## Adjusting biaxial strain in the (0001) plane to reach a target in-plane stress for MgBi (WC type)

Using PET-OMAD-S in UPET, I search for the biaxial strain in the (0001) plane that gives MgBi (WC type) an in-plane stress of 0.377 GPa, with a tolerance of 0.050 GPa. The workflow only runs at a fixed set of settings, so I can choose among -2, -1, +1 and +2 % and no other values.

At −2 %, the first calculation yields −0.310 GPa. At this point the result was too low. It is known that more stretching needs more tensile stress, so the next run used +1 % and gave 0.379 GPa. That is within the tolerance, so the search stops here.